## Finding the pressure that gives TiO2 (Fd-3m) a chosen lattice parameter a

For TiO2 (Fd-3m), we search for the pressure that gives a lattice parameter a of 8.28 Å within 0.01 Å. The calculations use PBE in VASP 6.6.1. Calculations are possible at 0, 1.5, 3 and 4.5 GPa and at no intermediate or further settings.

The first run, at 1.5 GPa, gives 8.36 Å. So far the result is too high, and pressure usually shortens the lattice parameters. The search therefore continues with 4.5 GPa and obtains 8.28 Å. This is close enough to the target of 8.28 Å, which ends the search after two runs.